**Search among crystals of three elements by density**

Calculations with PET-MAD-S 1.6 in UPET, done for one candidate at a time, are used to find which of 12 crystals of three elements has a density of 4.854 g/cm³, within 0.200 g/cm³.

Already available for all candidates is the mean atomic mass, listed here.

\begin{tabular}{lr}
\hline
candidate & mean atomic mass (u) \\
\hline
Ga3SbN4 (Pm) & 48.4 \\
AlBN2 (R3m) & 16.5 \\
NaMoO3 (R-3c) & 33.4 \\
SrCuSb (P6\_3/mmc) & 91.0 \\
HfWSi4 (F222) & 79.1 \\
MgCdTe2 (R3m) & 98.0 \\
Cs4SnS4 (P-43m) & 86.5 \\
Si4SnC5 (I-4m2) & 29.1 \\
Al6PN5 (P3m1) & 21.9 \\
V5CN4 (R-3m) & 32.3 \\
B2TeS2 (I4\_1md) & 42.7 \\
Au4NCl (I-4m2) & 139.6 \\
\hline
\end{tabular}

In earlier results for crystals of three elements, those with a higher mean atomic mass were mostly the ones with a higher density. This is used to pick the next candidate.

The first candidate is Ga3SbN4, with a density of 6.231 g/cm³.

Since the result is too high, the next candidate has a lower mean atomic mass. Si4SnC5, with 29.1 u, gives 4.247 g/cm³.

According to a straight line through the last two results, the target corresponds to a mean atomic mass near 35.0 u. NaMoO3, whose mean atomic mass of 33.4 u is closest among those left, yields 4.861 g/cm³.

With this crystal found, the search is complete after three runs.